# Screening films that contain oxygen for a specified ionisation energy

Among 11 films that contain oxygen, an ionisation energy of 1.9 eV (tolerance 0.2 eV) is sought. Each candidate is calculated in turn with AM05 using SIESTA.

The table lists the mean nearest-neighbour distance of every candidate, taken from earlier calculations.

```
candidate,crystal structure,film,mean nearest-neighbour distance (Å)
CsClO3(11-20),R3m,9.5 Å,1.86
In2O3(0001),R-3c,9.8 Å,2.10
RbReO4(001),I4_1/a,9.7 Å,1.95
YNbO4(001),P2/c,5.3 Å,1.93
GeO2(0001),P3_221,7.6 Å,1.78
Ta2ZnO6(001),P4_2/mnm,13.7 Å,1.92
RbLaO2(11-20),R-3m,5.6 Å,2.45
NbCuO3(100),C2/m,5.1 Å,1.84
SiO2(0001),P3_121,10.9 Å,1.61
AlGa3O6(100),–,"12 Å, Al at the surface",1.87
BaO(110),rock salt,11.7 Å,2.52
```

Earlier results for films that contain oxygen show that those with a larger mean nearest-neighbour distance mostly have a lower ionisation energy. This guides the choice. Starting with In2O3(0001) gives an ionisation energy of 6.9 eV. The result exceeds the target. Next is a crystal with a larger mean nearest-neighbour distance, BaO(110) (2.52 Å), which gives 2.0 eV. This is the crystal that was looked for, after two runs.